# Searching over the strain along [111] under uniaxial stress for a wanted transverse strain in Al3Rh (Cu3Au type)

The target for Al3Rh (Cu3Au type) is a transverse strain of 0.38 %, within 0.07 %. The setting to find is the strain along [111] under uniaxial stress, and PBE calculations in VASP 6.6.1 are used for it. Only a fixed set of settings can be run here: -2, -1, +1 and +2 %.

The first run, at +1 %, gives −0.35 %. The value so far is too low. Since a crystal that is stretched in one direction usually shrinks across it, the next setting to try is −2 %. It gives 0.67 %. A linear estimate from the last two points puts the target near −1.1 %. We run the closest available setting, −1 %, and get 0.34 %. That is within the tolerance, so the search stops here.